**Target lattice parameter a of Sn3Se4S2 (single layer): determination of the share of Se replaced by Te**

At which share of Se replaced by Te does the lattice parameter a of Sn3Se4S2 (single layer) reach 6.7310 Å, within 0.0030 Å? Calculations with PBEsol in VASP 6.6.1 answer this. Calculations are available only at 0, 25, 50, 75 and 100 %.

First run: 0 %, with 6.4956 Å. The first run sat at one end of the settings and fell short of the target. Only one side is left to search, so 25 % comes next, with 6.5732 Å. A straight line through the last two runs reaches the target at about 76 %. The nearest available setting, 75 %, gives 6.7257 Å. Right direction, too short a step. The next run, further on at 100 %, gives 6.7326 Å. At 100 %, 6.7326 Å meets the target of 6.7310 Å, after four runs.